## The effective electron mass of crystals that contain indium and a search for a set value

Which of 13 crystals that contain indium has an effective electron mass of 0.07 mₑ, within 0.01 mₑ? We calculate the effective electron mass for one candidate at a time, using PBE in SIESTA.

Below is the minimum direct gap of each candidate. These numbers are from earlier calculations.

```
candidate   structure  minimum direct gap (eV)
ScInN2         P4/nmm                      0.6
YInN2          P4/nmm                      0.8
AlGa4InN6          Cm                      1.3
SrLaInO4         I4mm                      3.3
HfIn2GeO7          Cm                      2.2
In2Cd3SiO8         Cm                      0.7
YInO3             R32                      2.5
ScAlInN3         P2_1                      2.6
InCu7O4          C2/m                      0.6
In2GeSnO7          Cm                      1.3
ScInN2         P4/mmm                      0.5
YScIn2N4           Cm                      1.0
In2Ge2O7        Fd-3m                      0.9
```

I used a trend from earlier results for crystals that contain indium. In these, a larger minimum direct gap mostly comes with a larger effective electron mass.

The search begins with HfIn2GeO7. Its effective electron mass is 0.36 mₑ. The value is too high, so the next crystal needs a smaller minimum direct gap. We try ScInN2 (P4/mmm) (0.5 eV) and get 0.07 mₑ. The value is close enough to 0.07 mₑ. This crystal is the answer.